Calculations with PBE+D3(BJ) in CP2K are used to search 11 films with (010) faces for a band gap of 1.2 eV, within 0.1 eV. One candidate is calculated at a time.

The table below lists the mean nearest-neighbour distance of each candidate, as known from earlier calculations.

```
candidate,crystal structure,film,mean nearest-neighbour distance (Å)
Ba6SiGe3Sb2(010),–,"8 Å, Sb at the surface",3.0284
Al3Ag(010),C2/m,8.9 Å,2.7260
BiSb3Te4Se2(010),Cm,4.2 Å,2.7361
Ga2Se3(010),Cc,11.7 Å,2.3884
Ba2SiGe(010),–,"8 Å, Si at the surface",2.9587
Ga2SiGeO7(010),Cm,4.1 Å,1.7872
AlAgSeS(010),Cc,12.5 Å,2.3555
Al2GaN3(010),Imm2,4.7 Å,1.8373
Te(010),Pm-3m,9.1 Å,3.1312
Al2GaAs2P(010),Imm2,6.0 Å,2.4054
Ba6SiGe3Pb2(010),–,"8 Å, Pb at the surface",3.0356
```

Earlier results for films with (010) faces show that those with a larger mean nearest-neighbour distance mostly have a smaller band gap. This guides the choice of the next candidate. A first calculation, for Te(010), gives 0.0 eV. The result lies below the target, so AlAgSeS(010) is taken next because of its smaller mean nearest-neighbour distance of 2.3555 Å. It gives 1.8 eV. A linear estimate from the last two results places the target near a mean nearest-neighbour distance of 2.6141 Å. The closest remaining candidate is Al3Ag(010), at 2.7260 Å. Its result is 0.0 eV. A straight line through the last two results puts the target at a mean nearest-neighbour distance of about 2.4790 Å. Of the remaining candidates, Al2GaAs2P(010) comes nearest (2.4054 Å), and it gives 0.4 eV. Since the result falls short of the target, the next candidate should have a smaller mean nearest-neighbour distance. This is Ga2Se3(010) (2.3884 Å), which gives 1.3 eV. This crystal matches the target of 1.2 eV within the tolerance. The search ends after five runs.